Goal: a volume per atom of 35.10 Å³ (within 0.06 Å³) for NaI (rock salt), to be reached by adjusting the biaxial strain in the plane normal to [111]. All runs used PBE in the unnamed code. Runs were possible only at -2.5, -2.08, -1.67, -1.25, -0.42, 0, +0.42, +0.83, +1.25, +1.67 and +2.08 %.

The first run, at 0 %, gave 34.78 Å³. So far the result was too low. It is known that stretching a crystal usually gives it more volume. On that basis +1.25 % was chosen next. It gave 35.28 Å³. From a straight line through the last two points, the target lay at about +0.80 %. At +0.83 %, the nearest available setting, the result was 35.11 Å³. The result lay within the tolerance, so the search stopped there.